# Density of states near the Fermi level of Au (fcc) as a function of thickness of a film with (110) faces

Target: density of states near the Fermi level of Au (fcc) equal to 0.260 states/eV per atom ± 0.001 states/eV per atom, varying the thickness of a film with (110) faces. Method: LDA, run in GPAW 26.7.0. Only the settings 5.7, 11.4, 17.2 and 22.9 Å can be computed.

The first run, at 5.7 Å, gives 0.340 states/eV per atom. An extreme setting was used first and gave a value above the target. The search is thus confined to the settings on the opposite side, of which 11.4 Å is taken next. It yields 0.262 states/eV per atom.

The last step fell short of the target. A run further along, at 22.9 Å, yields 0.251 states/eV per atom. The results at 11.4 Å and 22.9 Å lie on either side of the target. A run at 17.2 Å, between them, gives 0.260 states/eV per atom. The deviation from 0.260 states/eV per atom is within the tolerance. The search is complete after four runs.